## FeO (rock salt) and its net spin moment per atom: a scan of share of Fe replaced by Mg

The aim is to find the share of Fe replaced by Mg at which the net spin moment per atom of FeO (rock salt) reaches 1.96 μB, to within 0.08 μB. This is determined from calculations with mBEEF in VASP. Results can only be obtained for 0, 25, 50 and 75 %.

The search begins at 25 %, which gives 1.50 μB.

Too low, but with only one point the direction is unclear. A second run at 0 % gives 2.00 μB.

This meets the target within the tolerance, so the search is complete after two runs.

An interpolation between the runs puts the point of exactly 1.96 μB at roughly 2.0 %.